**Finding the biaxial strain in the (001) plane at which Si2Ge2SnC (Cm) reaches a target density**

Using PBE in VASP 6.6.1, we search for the biaxial strain in the (001) plane at which the density of Si2Ge2SnC (Cm) equals 4.83 g/cm³ within 0.01 g/cm³. In this exercise, calculations are limited to -1.2, 0, +1.2 and +2.4 %.

The first run, at 0 %, gives 4.77 g/cm³. We move to -1.2 %, since the value so far is too low and stretching a crystal usually lowers its density. This run gives 4.84 g/cm³. This lies within the tolerance of the target, so no further runs are needed. For exactly 4.83 g/cm³, interpolating between the runs gives a setting of about -1.03 %.